At which biaxial strain in the (100) plane does the density of CoNi3B2 (C2) come to 8.41 g/cm³, within 0.01 g/cm³? Calculations with PBE, run in VASP 6.6.1, are used to find out. Runs can be carried out at -3.6, -2.4, -1.2 and 0 %, and nowhere in between.

Starting at 0 %, the result is 8.13 g/cm³. At this stage the result is too low. It is known that stretching a crystal usually lowers its density, so the search moved to -2.4 %, which gave 8.32 g/cm³. On a linear estimate from the two latest runs, the target lies near -3.5 %. The nearest setting is -3.6 %, giving 8.40 g/cm³. That is close enough to the target of 8.41 g/cm³, and the search stops after three runs.